### Finding the pressure at which SrHfCu2Sb4 (P4mm) reaches a set volume per atom

Problem: at which pressure does the volume per atom of SrHfCu2Sb4 (P4mm) reach 22.157 Å³, within 0.090 Å³? Calculations with PBE in Quantum ESPRESSO answer this. Only the following settings are available: 0, 2, 4 and 6 GPa.

To begin, 0 GPa is tried, giving 23.456 Å³.
Next step: 4 GPa, chosen because the value is too high and pressure lowers the volume per atom. This run gives 22.139 Å³.
Here the result meets the target of 22.157 Å³ within the tolerance, and the search is finished.
Between the runs, an interpolation gives about 3.95 GPa for exactly 22.157 Å³.